## The bulk modulus across crystals that contain carbon: finding a match to a target

We have 9 crystals that contain carbon and want one with a bulk modulus of 74 GPa, give or take 8 GPa. The bulk modulus is obtained from PET-OMat-S calculations in UPET, for one candidate after another.

We already have the formation energy for each candidate from previous calculations:

| candidate | structure | formation energy (eV/atom) |
|---|---|---|
| VGeSnC | P-4m2 | 0.5525 |
| ZrTiWC2 | R3m | -0.5964 |
| Ta4WCN4 | P3m1 | -0.8583 |
| GeSn3C2 | Pm | 0.6958 |
| HfTaNb2C4 | R3m | -0.6955 |
| Ge3C | P-6m2 | 0.5575 |
| Zn3SiGe2C3S3 | P31c | -0.0320 |
| Sc3TlC | Pm-3m | -0.6466 |
| ZrVC2 | P-6m2 | -0.3369 |

For crystals that contain carbon, previous results suggest that the bulk modulus is mostly lower where the formation energy is higher. The choice is guided by this.

We start with Ta4WCN4, whose bulk modulus comes out as 333 GPa. The value exceeds the target, so we turn to a crystal with a higher formation energy. For Ge3C, at 0.5575 eV/atom, the result is 61 GPa. The linear estimate from the last two results places the target near a formation energy of 0.4898 eV/atom. The closest remaining candidate is VGeSnC, at 0.5525 eV/atom, which yields 76 GPa. This is the crystal we were looking for, and the search ends here.